The elastic constant C12 across crystals of space group R-3m: finding a match to a target

Here the search runs over 13 crystals of space group R-3m, seeking an elastic constant C12 of 88 GPa within 8 GPa. We compute one candidate at a time, with PET-OMat-S in UPET.

We already have the mean nearest-neighbour distance for each candidate from previous calculations:

| candidate | mean nearest-neighbour distance (Å) |
|---|---|
| MnIn2FeCu4 | 2.644 |
| HfTa2Nb2N5 | 2.211 |
| TaNbC2 | 2.237 |
| Ta4VC5 | 2.198 |
| Co2Ni2Ag | 2.471 |
| Cd4SnSe5 | 2.889 |
| SiGe5N8 | 1.924 |
| NbMoN2 | 2.185 |
| GdYAs2 | 2.930 |
| Pb8Te4SeS3 | 3.108 |
| TiMoN2 | 2.126 |
| EuMnO2 | 2.370 |
| Ni2Cu5 | 2.515 |

Earlier results for crystals of space group R-3m show that those with a larger mean nearest-neighbour distance mostly have a lower elastic constant C12. This guides the choice of the next candidate. We calculate TaNbC2 first and obtain 174 GPa. The value exceeds the target, so we turn to a crystal with a larger mean nearest-neighbour distance. For MnIn2FeCu4, at 2.644 Å, the result is 87 GPa. This is the crystal we were looking for, and the search ends here.